At which biaxial strain in the (001) plane does the mean nearest-neighbour distance of CoRuSi2 (P2_1) reach 2.309 Å, within 0.001 Å? This was determined by PBEsol calculations in VASP. Only the following settings can be computed: -3, -2, -1 and 0 %.

Starting at 0 %, the calculation returns 2.324 Å. So far the value is too high. It is known that stretching a crystal usually moves its atoms apart. The search therefore continues with −1 %, and the result is 2.320 Å. A straight line through the last two runs reaches the target at about −3.7 %. The nearest available setting, −3 %, gives 2.309 Å. This value meets the target within the tolerance, and the search is therefore complete.